This entry records a search among 10 crystals of space group P3m1 for one with a minimum direct gap of 1.4 eV, to within 0.1 eV. Candidates are calculated one after another using HSE06+D3(BJ) in VASP. All calculations start from geometries relaxed with PBEsol.

The candidates and their known values of the mean atomic mass are listed below.

```
candidate   mean atomic mass (u)
Al2AsP                        40
In2AsP                        84
AlIn2N3                       50
AlGa2InSb4                    96
AlB2Sb2As                     61
Zn5PbS6                       61
Ga2AsP                        61
ZnHgO2                        74
GaIn3P4                       67
BeCdTeSe                      82
```

The choice is guided by a trend seen in earlier results for crystals of space group P3m1: where the mean atomic mass is higher, the minimum direct gap is mostly smaller. The first calculation, for ZnHgO2, yielded 0.4 eV. The value lies below the target. The next calculation was for AlIn2N3, which has a lower mean atomic mass (50 u), and the result was 1.4 eV. The result matches the target of 1.4 eV, so this is the crystal that was looked for. The search took two runs.